# Finding the strain along [1-100] under uniaxial stress that gives WSe2 (P6_3/mmc) a chosen density

This search looks for the strain along [1-100] under uniaxial stress at which the density of WSe2 (P6_3/mmc) equals 9.98 g/cm³, to within 0.01 g/cm³. All runs are done with GFN1-xTB in tblite 0.8.0. The available settings are -1.6, -0.8, 0, +0.8 and +1.6 %, and no others can be run.

The first run, at −1.6 %, gives 10.16 g/cm³.

So far the result is too high. It is known that stretching a crystal usually lowers its density. This points to −0.8 % as the next setting, which gives 10.10 g/cm³.

Drawing a straight line through the last two results puts the target near +0.80 %. The next run is at +0.8 %, the nearest setting available, and gives 9.98 g/cm³.

This is within the tolerance. The search is complete.